## Finding a crystal with a wanted Fermi velocity among crystals of space group Fmmm

We want to find, among 12 crystals of space group Fmmm, one with a Fermi velocity of 2.56 ×10⁵ m/s give or take 0.20 ×10⁵ m/s. Each candidate is calculated in turn using Quantum ESPRESSO 7.5 with PBEsol. For reference, the candidates and their mean nearest-neighbour distances from earlier calculations are:

```
candidate  mean nearest-neighbour distance (Å)
TaW2                                      2.73
NaSn2                                     3.14
Nb2F                                      2.07
AgRe2                                     2.61
TiW2                                      2.71
Mn2Co                                     2.37
Nb2W                                      2.76
V2F                                       1.91
AgW2                                      2.70
Re2W                                      2.69
Mn2Cr                                     2.40
Ta2F                                      2.06
```

For crystals of space group Fmmm, earlier calculations suggest that mean nearest-neighbour distance and Fermi velocity tend to rise together. The choice of the next candidate follows this trend.

First up is Mn2Co. The calculation gives a Fermi velocity of 2.14 ×10⁵ m/s. Since we fell short, the next choice is Mn2Cr, with a larger mean nearest-neighbour distance of 2.40 Å. Its result is 2.70 ×10⁵ m/s. This crystal meets the target within the tolerance. The search took two runs in total.